## Searching crystals of space group Pna2_1 that contain nitrogen for a given lattice parameter a

Which of 10 crystals of space group Pna2_1 that contain nitrogen has a lattice parameter a of 5.3057 Å, within 0.0200 Å? The lattice parameter a is calculated for one candidate at a time, with PET-OMat-S in UPET. Each candidate is listed here with its mean atomic mass, which needs no new calculation.

```
candidate,mean atomic mass (u)
ScAlN2,25.0
MgSiN2,20.1
BeSiN2,16.3
ZnSiN2,30.4
MgGeN2,31.2
MnSiN2,27.8
CdGeN2,53.3
ZnSnN2,53.0
ZnGeN2,41.5
InAlN2,42.5
```

The choice here is guided by earlier results for crystals of space group Pna2_1 that contain nitrogen: a higher mean atomic mass mostly comes with a larger lattice parameter a. First in line is ZnGeN2, with a calculated value of 5.5089 Å. To bring the value down, the search moves to a lower mean atomic mass. With 31.2 u, MgGeN2 is chosen, and it gives 5.5541 Å. Against expectation, MgGeN2 gives a value further from the target, so the mean atomic mass is only part of the picture. The search continues. To bring the value down, the search moves to a lower mean atomic mass. With 20.1 u, MgSiN2 is chosen, and it gives 5.3138 Å. This crystal meets the target within the tolerance, which ends the search after three runs.